The question for LiNi3Cu3Sn (Amm2) is at which biaxial strain in the (100) plane its volume per atom reaches 12.392 Å³, within 0.020 Å³. I am answering it with SevenNet-0 calculations in SevenNet 0.13.0. For this question I am limited to the settings -2.4, -1.6, -0.8 and 0 %, and I cannot place runs between them.

At 0 % I get 12.499 Å³.

The value so far was too high. Since stretching a crystal usually gives it more volume, I moved to -1.6 %, on the side this points to, and obtained 12.264 Å³.

A straight line through the last two runs reaches the target at about -0.73 %. The nearest available setting is -0.8 %, which gives 12.380 Å³.

This meets the target within the tolerance, so I concluded the search after three runs.